I need the strain along [010] under uniaxial stress at which MgSn5O6 (Cm) has an effective hole mass of 1.05 mₑ, with a tolerance of 0.01 mₑ. To find it I ran PBE calculations in GPAW 26.7.0 with local orbitals at several settings. I can run the calculation at 0, +0.8, +1.6 and +2.4 % and at no other setting.

At 0 % the result is 1.02 mₑ. I began at one end of the available settings. The value was too low, so the only settings left to try were on one side, and I continued with +0.8 %. It gave 1.05 mₑ. This is close enough to the target of 1.05 mₑ, and the search ends after two runs.